Among 12 crystals that contain gallium, we looked for a crystal whose formation energy came to −0.8337 eV/atom, to within 0.0600 eV/atom, running PBEsol in the unnamed code for one candidate at a time.

Earlier calculations had already given us the volume per atom of all the candidates. They are listed here.

```json
[
  {"candidate": "GaAgSnS4", "structure": "I-4", "volume per atom (Å³)": 23.284},
  {"candidate": "GaIn3Te2S4", "structure": "Cm", "volume per atom (Å³)": 29.598},
  {"candidate": "Ga2Ag9Sn", "structure": "P-3m1", "volume per atom (Å³)": 17.014},
  {"candidate": "Y4AlGaIn4N10", "structure": "Pm", "volume per atom (Å³)": 12.517},
  {"candidate": "GaIn3Sb3P", "structure": "R3m", "volume per atom (Å³)": 30.583},
  {"candidate": "ScGa4In3O12", "structure": "C2/m", "volume per atom (Å³)": 11.413},
  {"candidate": "Ga2SbP", "structure": "F-43m", "volume per atom (Å³)": 24.196},
  {"candidate": "Al2GaInN4", "structure": "P3m1", "volume per atom (Å³)": 11.884},
  {"candidate": "Al3GaPt2", "structure": "Pn-3m", "volume per atom (Å³)": 17.093},
  {"candidate": "Na2GaCoO4", "structure": "C2/m", "volume per atom (Å³)": 9.777},
  {"candidate": "Al4GaIn7N12", "structure": "P3m1", "volume per atom (Å³)": 13.383},
  {"candidate": "LiGa3As2Se2", "structure": "P-4m2", "volume per atom (Å³)": 22.786}
]
```

The choice was guided by earlier results for crystals that contain gallium, where those with a larger volume per atom mostly also had a higher formation energy.

The search began with ScGa4In3O12, at −2.0295 eV/atom. To bring the value up, the next pick had a larger volume per atom. It was Ga2SbP, whose volume per atom was 24.196 Å³, and the result was −0.1834 eV/atom. Since the result was above the target, we moved to a smaller volume per atom and took Ga2Ag9Sn (17.014 Å³), which gave −0.0221 eV/atom. Ga2Ag9Sn broke the rule of thumb and moved away from the target, so more than volume per atom was at play. The search went on. With the result above the target, we chose Al2GaInN4, which had a smaller volume per atom at 11.884 Å³, and got −0.8041 eV/atom. So this crystal was the one, and the search ended.